### MgS (rock salt): the pressure that gives the wanted minimum direct gap

The aim is a minimum direct gap of 5.52 eV for MgS (rock salt), within 0.05 eV. The pressure required is searched for with G0W0@PBE in ABINIT 10.8.3. Prior to these calculations, the structures had been relaxed with PBE. Calculations are available for 0, 2.5, 5 and 10 GPa only.

Starting at 0 GPa, a value of 5.03 eV is obtained. A value that is too low was obtained in the first run, which used the extreme setting. Only one side is therefore left, and 5 GPa is run next, giving 5.55 eV.

This result lies within the tolerance, so no further runs are made. An interpolation between the runs gives about 4.71 GPa as the setting for exactly 5.52 eV.